### Selection by density of states near the Fermi level from films with (010) faces that contain arsenic

Which of 16 films with (010) faces that contain arsenic has a density of states near the Fermi level of 0.760 states/eV per atom, within 0.020 states/eV per atom? Density of states near the Fermi level is calculated for one candidate at a time with PBE in VASP 6.6.1. For each candidate, the mean nearest-neighbour distance from earlier calculations is listed below.

```
candidate        crystal structure                     film  mean nearest-neighbour distance (Å)
MoAs(010)                     Pnma                   10.1 Å                               2.4976
Fe3Sb4As2(010)                   –  10 Å, As at the surface                               2.4641
CoRhAs(010)                   Pnma                    5.7 Å                               2.3788
Y2GaSn2As(010)                Amm2                    6.6 Å                               3.0226
MoAsP(010)                  Cmc2_1                   11.6 Å                               2.3906
NbMoAs2(010)                P2_1/m                    5.2 Å                               2.4920
Ru2AsP(010)                 Pmc2_1                    6.5 Å                               2.2572
Ba4Al2SbAs(010)                  –  10 Å, As at the surface                               3.0921
Fe2Sb3As(010)                    –  13 Å, As at the surface                               2.4688
CoNiAs2(010)                  Pnnm                   12.5 Å                               2.3495
B2AsN(010)                    C2/m                    3.9 Å                               1.5477
Ta2AsP(010)                   Imm2                    8.6 Å                               2.5345
Cs2ZrAsP(010)                 Immm                   10.7 Å                               2.9459
TiAlAs(010)                   Fdd2                    4.4 Å                               2.5735
Mo2AsP(010)                 Pmc2_1                   12.8 Å                               2.4390
Nb2AsP(010)                   Imm2                    8.6 Å                               2.5273
```

In earlier results for films with (010) faces that contain arsenic, mean nearest-neighbour distance and density of states near the Fermi level mostly rise together: a larger mean nearest-neighbour distance means a higher density of states near the Fermi level. This informs which candidate is tried.

MoAs(010) is calculated first. Result: 0.731 states/eV per atom. The result falls short of the target. The next choice, Ta2AsP(010), has a larger mean nearest-neighbour distance of 2.5345 Å and gives 0.661 states/eV per atom. Ta2AsP(010) does not follow the rule of thumb: its result lies further from the target. Mean nearest-neighbour distance alone does not determine the outcome. Since the value is below the target, Cs2ZrAsP(010) is chosen for its larger mean nearest-neighbour distance (2.9459 Å). Result: 0.897 states/eV per atom. Linear estimate from the last two results: mean nearest-neighbour distance ≈ 2.7071 Å. Nearest remaining candidate: TiAlAs(010) (2.5735 Å), result 0.756 states/eV per atom. This is the crystal being searched for, and the search ends.